Aim: find the pressure at which the maximum zone-centre phonon frequency without LO shift of GaInCu2O4 (C2/m) reaches 611 cm⁻¹, within 2 cm⁻¹. Calculations with MACE-MPA-0 in MACE answer this. Runs are possible only at 0, 2.5, 5 and 7.5 GPa.

The first run, at 7.5 GPa, gives 657 cm⁻¹. The value from the first run is too high. That run used an extreme setting, so only one direction is left. We take 5 GPa next. The result is 642 cm⁻¹. The last two runs define a straight line. It meets the target near −0.2 GPa. The closest setting is 0 GPa, which gives 611 cm⁻¹. This is within the tolerance. The search ends.